Finding the biaxial strain in the (0001) plane that gives NaCoO2 (R-3m) a chosen c-axis lattice thermal conductivity at 300 K

Calculations with PBEsol, run in Quantum ESPRESSO, can tell us at which biaxial strain in the (0001) plane the c-axis lattice thermal conductivity at 300 K of NaCoO2 (R-3m) comes to 12.2 W/(m K), within a tolerance of 0.2 W/(m K). Only the following settings can be computed: -2, -1, 0, +1 and +2 %.

Starting at 0 %, the calculation returns 13.1 W/(m K). The value is above the target, but from one run we cannot yet tell which way the setting should change. A second run at +1 % gives 12.3 W/(m K). The target of 12.2 W/(m K) has now been reached closely enough, and the search finishes after two runs.